**Selection by elastic constant C13 among crystals that contain magnesium**

The elastic constant C13 of 12 crystals that contain magnesium is computed candidate by candidate at the PET-OMat-S level in UPET until a value of 77.3 GPa within 2.0 GPa is obtained.

The mean nearest-neighbour distance of each candidate, as known from earlier calculations, is listed in the following table.

| candidate | mean nearest-neighbour distance (Å) |
|---|---|
| MgMn6Al3As3 (P-6m2) | 2.5594 |
| K4MgAsP (R3m) | 2.9662 |
| MgSi2GeAs4 (I-4) | 2.4600 |
| MgGeO3 (R-3) | 1.9204 |
| Mg2Cd2HgTe5 (P3m1) | 2.8465 |
| Mg4CdS5 (P3m1) | 2.4775 |
| Mg2HgSeS2 (P3m1) | 2.5176 |
| Y2MgC2 (P-6m2) | 2.3338 |
| MgHg3SeS3 (R3m) | 2.5640 |
| MgZn4S5 (R3m) | 2.3659 |
| MgZn2Cd2S5 (R3m) | 2.4235 |
| MgCu4O5 (I-4m2) | 1.9623 |

Among crystals that contain magnesium, a lower elastic constant C13 has mostly been found together with a larger mean nearest-neighbour distance in earlier work. The selection is guided accordingly.

The first candidate, K4MgAsP, yields an elastic constant C13 of 6.9 GPa. Since this result is too low, a crystal with a smaller mean nearest-neighbour distance is selected next: Y2MgC2, with 2.3338 Å, which gives 31.4 GPa. The value falls short of the target, so a candidate with a smaller mean nearest-neighbour distance is chosen. For MgGeO3 (1.9204 Å), 76.9 GPa is obtained. With this value, the target of 77.3 GPa is reached, and this crystal was taken as the answer after three runs.